The task is to pick out, from 10 crystals that contain magnesium, a crystal whose minimum direct gap is 1.7 eV within 0.1 eV. Candidates are run one after another with HSE06 in VASP 6.6.1. Table of volumes per atom for the candidates, taken from earlier calculations:

```
candidate,structure,volume per atom (Å³)
RbMg4As2P,P4/mmm,25.4
MgSnO3,cubic perovskite,12.6
MgCuAgSiS4,I-4,20.2
MgZrInIr,F-43m,17.8
LuMgNO,P4/mmm,12.0
MgSe,wurtzite,26.3
MgSiO3,R-3,8.7
SrMg2AsP,P3m1,24.0
CsMg4As2P,P4/mmm,26.3
MgHgSe2,I-42d,27.8
```

Past results for crystals that contain magnesium: where the volume per atom is larger, the minimum direct gap is mostly smaller. Choosing candidates on that basis.

Started with SrMg2AsP. Its minimum direct gap comes out at 2.6 eV. Going to a larger volume per atom because the value is too high: MgSe, volume per atom 26.3 Å³, result 3.6 eV. This went the wrong way. MgSe does not follow the rule, so there is more to it than the volume per atom. Search continues. Since the last result is too high, tried MgHgSe2 (a larger volume per atom, 27.8 Å³) and got 1.7 eV. This is the crystal sought (target 1.7 eV). Search stopped after three runs.